At what thickness of a film with (0001) faces does the density of states near the Fermi level of TaGe2 (P6_222) come to 0.758 states/eV per atom, within 0.010 states/eV per atom? The runs below, done with r2SCAN in VASP 6.6.1, answer this. I should mention that the geometries were relaxed with PBE before these calculations were done. Keep in mind that we can run it at 6.8, 9.1, 11.3 and 13.6 Å, and at no other setting.

The first setting tried was 6.8 Å, and it gave 0.882 states/eV per atom. Next comes 11.3 Å, with a result of 0.647 states/eV per atom. The reason for this choice is that the first run, at an end of the available settings, gave a value that was too high, which leaves only one side open. The target is between what 6.8 Å and 11.3 Å gave, so I chose 9.1 Å in between. That gave 0.754 states/eV per atom. This result is close enough to 0.758 states/eV per atom, so no further runs are needed. The search took three runs in total.